Here is a search problem. Which of these 13 elemental crystals has a bulk modulus of 250 GPa to within 10 GPa? We answer it with the unnamed code at the LDA level, one candidate after another. For each candidate, the volume per atom is known from earlier calculations and is shown in the table.

```
candidate  structure  volume per atom (Å³)
Ge               R-3                  20.0
Si              Fmmm                  14.8
Ag          P6_3/mmc                  16.0
Ge          P6_3/mmc                  22.2
Sr               bcc                  47.8
Tl               bcc                  27.3
Co          P6_3/mmc                   9.6
Cu          P6_3/mmc                  10.9
As              Cmce                  21.0
Fe          P6_3/mmc                   9.6
Hf            P6/mmm                  20.6
Ti               bcc                  15.8
Ni          P6_3/mmc                  10.0
```

This trend holds for elemental crystals in earlier results: a larger volume per atom mostly comes with a lower bulk modulus. It helps us decide which candidate to try.

The first candidate is Ti. Its bulk modulus comes out as 120 GPa.

Since the result is too low, Co comes next. Its volume per atom of 9.6 Å³ is smaller. The calculation gives 274 GPa.

A linear estimate from the last two results suggests a volume per atom of roughly 10.6 Å³. We take Cu, whose volume per atom of 10.9 Å³ is nearest, and get 189 GPa.

This is too low, so a crystal with a smaller volume per atom is chosen next: Ni, with a volume per atom of 10.0 Å³. It gives 252 GPa.

That matches the target of 250 GPa, so the search ends with this crystal.